**The refractive index of crystals that contain zirconium and selection of a candidate with the target value**

A crystal with a refractive index of 2.229, within 0.030, was searched for among 9 crystals that contain zirconium. To this end, the refractive index was computed with VASP, using PBEsol, for one candidate at a time. The following table lists the candidates together with their minimum direct gap, taken from earlier calculations.

```
candidate  structure  minimum direct gap (eV)
ZrSnO4         I-4m2                     3.47
ZrSiO4        P4/nbm                     3.52
ZrTiSi2O8         Pm                     4.27
ThZrTiO6          Cm                     3.37
ZrTiPb2O6       Imm2                     2.71
Zr3TiO8        I-42m                     3.48
ZrSi3O8         Fmm2                     4.96
ZrHfO4          Cmmm                     3.61
Zr2SiGeO8         Pm                     2.32
```

The choice of the next candidate was based on earlier results for crystals that contain zirconium, according to which a larger minimum direct gap is mostly accompanied by a lower refractive index. The first candidate was ZrSiO4, for which a refractive index of 2.176 was obtained. The result lay below the target. Accordingly, a candidate with a smaller minimum direct gap was selected, namely ThZrTiO6 (3.37 eV), which gave 2.237. With this value, the crystal sought was found, and no further candidates were examined.